# Worked example: which biaxial strain in the (100) plane yields the wanted volume per atom for Na4SnO3 (Cc)

The task is to find the biaxial strain in the (100) plane that brings the volume per atom of Na4SnO3 (Cc) to 16.17 Å³, within 0.04 Å³. Each run is a calculation with MACE-MPA-0+D3(BJ) in MACE 0.3.16. Runs are possible only at the settings -2.4, -1.6, -0.8 and 0 %.

Step 1: run at -1.6 %. The value is 16.05 Å³. Physics helps here: stretching a crystal usually gives it more volume. The current value is too low. So we move to 0 %. Its result is 16.40 Å³. A linear estimate from the last two runs gives about -1.05 %. The nearest setting we can use is -0.8 %. There the value is 16.23 Å³. No available setting meets the tolerance. The target 16.17 Å³ falls between the results for -1.6 % and -0.8 %, which are neighbours. We report -0.8 % as the closest, giving 16.23 Å³. Linear interpolation puts the target near -1.07 %.